This study searches among 13 crystals that contain gallium for one with an elastic constant C11 of 355 GPa, to within 10 GPa, calculating candidates one by one with r2SCAN in the unnamed code. The formation energy of each candidate is already known from earlier calculations and is listed in the table below.

\begin{tabular}{lr}
\hline
candidate & formation energy (eV/atom) \\
\hline
ScGaO3 (R3c) & -2.92 \\
GaPd5P (P4/mmm) & -0.59 \\
AlGaInP3 (P6\_3mc) & -0.51 \\
Sc2GaCo (P4/mmm) & -0.55 \\
YGaN2 (P4/mmm) & -0.79 \\
GaIn5N6 (P31m) & -0.18 \\
Ga4Sb3P (P-43m) & -0.25 \\
ScAlGaInO6 (R3) & -2.70 \\
GaNiCu (P3m1) & -0.01 \\
AgGaS2 (P3m1) & -0.51 \\
Sc5GaN6 (P-3m1) & -1.85 \\
YScGaN3 (P3m1) & -1.36 \\
LiGa3As2Se2 (P-4m2) & -0.74 \\
\hline
\end{tabular}

Previous work on crystals that contain gallium indicates that a higher formation energy usually accompanies a lower elastic constant C11. This relation helps decide which candidate to try next.

The first calculation, for Sc5GaN6, yields an elastic constant C11 of 432 GPa. The value is above the target. The next candidate therefore has a higher formation energy: YScGaN3, at -1.36 eV/atom, gives 355 GPa. That value is close enough to the target of 355 GPa, so this crystal is the one sought.